**Using thickness of a hydrogen-capped film with (10-10) faces to adjust the electron affinity of SiC (wurtzite)**

Calculations with PBEsol+D3(BJ) in VASP 6.6.1 are used to answer one question: at which thickness of a hydrogen-capped film with (10-10) faces does SiC (wurtzite) reach an electron affinity of 2.11 eV, within 0.03 eV? Before these calculations, each structure had been relaxed with PBE. Runs can only be made at 5.4, 8, 10.7 and 13.4 Å.

The search begins at 10.7 Å, and this run gives 2.31 eV. We are above the target so far. To learn which way to go, we calculate at 5.4 Å as well, which gives 1.75 eV.

With the target between the results at 5.4 Å and 10.7 Å, the obvious next step is 8 Å. It yields 2.11 eV. At 8 Å we obtain 2.11 eV, and the target is met. In total the search took three runs.